The aim is to find the biaxial strain in the (0001) plane at which the band gap of HfSeS (P3m1) reaches 0.69 eV, within 0.01 eV. Calculations with PBE+D3(BJ) in VASP are used to answer this. At settings other than -0.5, 0, +0.5 and +1 %, no runs could be done.

A first run at 0 % results in 0.54 eV. The value is too low. Since a single run does not show the direction, a second run follows at +0.5 %, giving 0.62 eV. A linear estimate based on the last two runs points to about +0.94 %. We therefore run at +1 %, the closest available setting, and obtain 0.69 eV. The result lies close enough to 0.69 eV to count as a match, and the search stopped here.